**Selecting from crystals with the zinc-blende structure by minimum direct gap**

Which of 10 crystals with the zinc-blende structure has a minimum direct gap of 3.9 eV, within 0.3 eV? The minimum direct gap is calculated with GLLB-SC in GPAW 26.7.0, one candidate at a time. These calculations use structures previously relaxed with PBEsol. For all candidates the mean atomic mass is known beforehand:

| candidate | mean atomic mass (u) |
|---|---|
| MgSe | 52 |
| AlAs | 51 |
| MgTe | 76 |
| BeS | 21 |
| GaP | 50 |
| AlP | 29 |
| TiC | 30 |
| GaSb | 96 |
| BN | 12 |
| BeSe | 44 |

Earlier results for crystals with the zinc-blende structure show that those with a higher mean atomic mass mostly have lower values of minimum direct gap. This guides the choice.

1. Calculated first, MgSe gives 5.0 eV.
2. This is more than the target, which points toward a higher mean atomic mass. MgTe, with 76 u, gives 4.5 eV.
3. The value is too high, so GaSb is tried next for its higher mean atomic mass of 96 u. It gives 0.3 eV.

No untried candidate has a mean atomic mass between 76 u and 96 u, the range indicated by the results and the search rule. The search therefore ends without a hit. Of the crystals tried, MgTe came closest, at 4.5 eV.